Here is how I found the pressure at which H10C15O2 (P-1) has a maximum zone-centre phonon frequency without LO shift of 3250 cm⁻¹, to within 1 cm⁻¹. All runs were done with r2SCAN+D3(BJ) in the unnamed code. The settings open to us are 0, 0.5, 1 and 2 GPa, and no other values can be run.

The first setting was 0 GPa, with a result of 3231 cm⁻¹.

Because the run at the end of the range already gave too low a value, the remaining candidates all lay on one side of it. Of those, 0.5 GPa was next, and it gave 3237 cm⁻¹.

Drawing a straight line through the last two results puts the target at roughly 1.58 GPa. The closest setting I could use was 2 GPa, and there the result was 3250 cm⁻¹.

Since this lies within the tolerance, the search was complete after three runs.